The search covers 14 films that contain tellurium, and ends when a candidate with an ionisation energy of 6.79 eV, within 0.06 eV, is found. Each HSE06 calculation is done in VASP 6.6.1. Structural relaxation was carried out separately, with PBEsol, before these values were calculated.

Earlier calculations give the following band gap for the candidates:

| candidate | crystal structure | film | band gap (eV) |
|---|---|---|---|
| Pb4TeSe2S(110) | P4mm | 12.3 Å | 1.3 |
| Mg2TeS(11-20) | P3m1 | 10.7 Å | 3.3 |
| Ge3Te2S(010) | Cm | 6.1 Å | 0.8 |
| Cd4TeSe3(10-10) | – | 15 Å, Te at the surface | 1.4 |
| CdHgTeSe(11-20) | R3m | 6.7 Å | 1.7 |
| AlCuTe2(110) | I-42d | 8.5 Å | 1.6 |
| TeO2(001) | P4_32_12 | 11.2 Å | 4.2 |
| Sn2Pb3Te3Se2(010) | Imm2 | 6.3 Å | 1.1 |
| SnPbTeS(11-20) | R3m | 8.6 Å | 1.3 |
| Hg5TeSe4(100) | I-4m2 | 8.8 Å | 1.2 |
| Sc2Sb2Te5Se(010) | Cm | 6.0 Å | 0.9 |
| ZnCd2Te3(11-20) | P3m1 | 9.0 Å | 2.4 |
| Ge2TeS(11-20) | R3m | 6.0 Å | 0.9 |
| Ge3SnTe4(010) | Cm | 10.6 Å | 0.7 |

Earlier results for films that contain tellurium show that those with a larger band gap mostly have a higher ionisation energy, which guides the choice of candidate.

1. The first calculation, for Hg5TeSe4(100), gives an ionisation energy of 5.60 eV.
2. Since this lies below the target, the next candidate is Mg2TeS(11-20), with a larger band gap of 3.3 eV. It gives 6.19 eV.
3. As the result is too low, the search moves to a larger band gap, choosing TeO2(001) (4.2 eV). This gives 6.82 eV.

This is the crystal being sought, so the search ends here.